**Crystals that contain chlorine: identification of a crystal with a specified mean nearest-neighbour distance**

The search covers 12 crystals that contain chlorine, with the aim of finding a mean nearest-neighbour distance of 3.0278 Å (tolerance 0.0400 Å). Candidates were calculated one after another with SevenNet-l3i5 in SevenNet. The candidates and their known values of mean atomic mass are given in the table below.

```
candidate    structure  mean atomic mass (u)
Sc2Mn2N3Cl3      P-6m2                    35
Na2HCl            R-3m                    21
Na4CaTe2Cl2     I4/mmm                    51
Y4PClO4           C2/m                    49
CsRbTiCl6        F-43m                    53
Rb6Br5Cl          C2/m                    79
SrClF           P4/nmm                    47
CsKSn2Cl6       P4/mmm                    62
K2CuSbCl6        Fm-3m                    48
TlCl         rock salt                   120
Eu4Cl5F3         P-43m                    70
KCl          rock salt                    37
```

Among crystals that contain chlorine, a higher mean atomic mass has mostly gone with a larger mean nearest-neighbour distance in earlier results, and the selection was made accordingly. First, TlCl was calculated. The result is 3.2593 Å. To lower the result, a candidate with a lower mean atomic mass was selected: Rb6Br5Cl, with 79 u. It gives 3.5781 Å. The result for Rb6Br5Cl moved away from the target, contrary to the rule of thumb, so the mean atomic mass alone does not determine the outcome. The search was continued. Since the value exceeds the target, SrClF was taken next because of its lower mean atomic mass of 47 u. The result is 2.7234 Å. From a straight line through the previous two results, the target corresponds to a mean atomic mass of about 58 u. CsKSn2Cl6, at 62 u, is nearest among those left. Its result is 3.0176 Å. This crystal meets the criterion, and the search stops here.